# Searching crystals of four elements for a chosen band gap

This search goes through 10 crystals of four elements to find one with a band gap of 4.377 eV, within 0.200 eV. The band gap is calculated with SCAN0 in VASP 6.6.1, one candidate at a time. For the geometry, the structures were taken as relaxed earlier with r2SCAN. The mean atomic mass of each candidate is already known, as listed in the table below.

| candidate | structure | mean atomic mass (u) |
|---|---|---|
| Na4PC4N3 | Fmm2 | 17.75 |
| GaInAu2S4 | I-4 | 88.34 |
| CdCu2SnSe4 | I-4 | 84.26 |
| Cu2AgSbS4 | I-42m | 60.62 |
| ScAlSb2O6 | R3m | 41.15 |
| CuCSN | P6_3mc | 30.41 |
| AlGaIn2P4 | P-4m2 | 56.28 |
| La2MgSiO6 | R-3 | 42.62 |
| La2ZnSiO6 | R-3 | 46.73 |
| LiCu2SbS4 | I-42m | 48.00 |

For crystals of four elements, earlier results show a common pattern: when the mean atomic mass is higher, the band gap is mostly smaller. Let's use that to pick candidates.

1. The first candidate is La2ZnSiO6, and its band gap comes out as 6.848 eV.
2. The value lies above the target. A crystal with a higher mean atomic mass is therefore next: CdCu2SnSe4, whose mean atomic mass is 84.26 u. It gives 1.262 eV.
3. Next, we draw a straight line through the last two results. It meets the target near a mean atomic mass of 63.33 u, so we take Cu2AgSbS4, the closest remaining candidate at 60.62 u, and get 1.462 eV.
4. Because the result is too low, we choose LiCu2SbS4, whose mean atomic mass of 48.00 u is lower. Its result is 2.019 eV.

After four runs, it is time to take stock. The rule behind the search, together with the results we have, places the wanted mean atomic mass between 46.73 u and 48.00 u. No candidate that is still untried lies in that range. Of everything computed, LiCu2SbS4 came nearest, at 2.019 eV.